**The maximum zone-centre phonon frequency without LO shift of crystals of four elements: a search for a set value**

We search among 12 crystals of four elements for one with a maximum zone-centre phonon frequency without LO shift of 403 cm⁻¹. A difference of 20 cm⁻¹ is allowed. Each candidate is calculated in turn with PET-OMAD-S in UPET 0.3.1. The known values of the mean atomic mass are these:

| candidate | structure | mean atomic mass (u) |
|---|---|---|
| LaYPt4Si4 | Cmmm | 112.05 |
| Al5InAs3N3 | P3m1 | 43.04 |
| MgAl2Se2S2 | I4_1md | 42.90 |
| AlIn6As2P5 | I4mm | 72.90 |
| MgCdTeSe | P4/mmm | 85.82 |
| ZnAg2SnS4 | I-4 | 66.01 |
| Y4Pd4SiBi | P4/m | 101.84 |
| Ti2NbCN2 | P3m1 | 38.11 |
| Ti2MoCN2 | I4/mmm | 38.62 |
| AlIn3Sb2N2 | Pmm2 | 80.37 |
| Al2GaIn2P5 | Cm | 50.82 |
| Sc4AlGaN6 | C2 | 30.05 |

We choose the next candidate with a rule from earlier results. For crystals of four elements, the maximum zone-centre phonon frequency without LO shift is mostly lower when the mean atomic mass is higher.

The first candidate is AlIn6As2P5. Its maximum zone-centre phonon frequency without LO shift comes out as 374 cm⁻¹. This lies below the target. So we move to a lower mean atomic mass. ZnAg2SnS4 has 66.01 u and gives 332 cm⁻¹. The result for ZnAg2SnS4 moved away from the target, against the rule of thumb. So the mean atomic mass is not all that counts. We continue the search. To raise the value, a lower mean atomic mass was needed. Al5InAs3N3, with a mean atomic mass of 43.04 u, came next and gave 673 cm⁻¹. This lies above the target. So we move to a higher mean atomic mass. Al2GaIn2P5 has 50.82 u and gives 422 cm⁻¹. The result is close enough to 403 cm⁻¹, and the search stops here.